**Density of Al (fcc) and the pressure required for a given value**

This entry determines, by calculations with PBE in VASP, the pressure that brings the density of Al (fcc) to 2.80 g/cm³ within 0.01 g/cm³. The available runs are limited to the settings 0, 2.5, 5 and 10 GPa.

The initial run is made at 0 GPa and gives 2.72 g/cm³. It is known that pressure raises the density. With the current value too low, the appropriate next setting is therefore 2.5 GPa, giving 2.80 g/cm³. That result lies within the tolerance, and the search is complete.